This search looks for the pressure that gives Pd (fcc) a volume per atom of 13.89 Å³, allowing 0.06 Å³. All runs are done in the unnamed plane-wave code with PBEsol. The available settings are restricted to 0, 5, 10, 15 and 20 GPa.

The first run, at 0 GPa, gives 14.55 Å³.

So far the result is too high. It is known that pressure lowers the volume per atom. The next setting is therefore 10 GPa, and it yields 13.93 Å³.

This meets the target of 13.89 Å³ within the tolerance, and the search is complete after two runs.